For Al3GaS6 (R3), we search for the biaxial strain in the (0001) plane that gives a density of 3.157 g/cm³ within 0.005 g/cm³. The calculations use PET-OMat-S in UPET. The available settings are -0.8, 0, +0.8 and +1.6 %, and no others.

At 0 %, the first run yields 3.194 g/cm³. The current result is too high. It is known that stretching a crystal usually lowers its density. The search accordingly steps to +0.8 %, where the value becomes 3.160 g/cm³. With this value inside the tolerance, no further run is needed.